Among 15 crystals of three elements, the one with a band gap of 1.23 eV, within 0.10 eV, is sought. The band gap is calculated for one candidate at a time with HSE06@PBE in GPAW 26.7.0. Structural relaxation was carried out with LDA before the calculations reported here.

The candidates are listed below together with their mean atomic masses, which are known in advance.

```
candidate                   mean atomic mass (u)
LaAgO2 (R-3m)                                 70
Zn5CdTe6 (C222)                              100
AlInO3 (R3c)                                  38
Zn2GeS4 (I-42m)                               47
Ta3NbO10 (Pm)                                 57
Pb2SeS (R-3m)                                131
Pb2TeSe (R-3m)                               155
InHO2 (Pa-3)                                  37
NaSnP (P6_3mc)                                58
CsPbBr3 (cubic perovskite)                   116
SrSnS2 (P2_1/c)                               68
Al3AsP2 (Imm2)                                36
HfSnS3 (Pnma)                                 79
GaIn5P6 (Pm)                                  69
In5BN6 (P31m)                                 56
```

Candidates were chosen with reference to earlier results for crystals of three elements, which show that a higher mean atomic mass mostly goes with a smaller band gap. The search is started with NaSnP, which gives 1.11 eV. Since the value is too low, the search moves to a lower mean atomic mass. For In5BN6, with 56 u, 1.17 eV is obtained. This crystal is thus the one sought, and no further candidates were calculated. In total, two runs were made.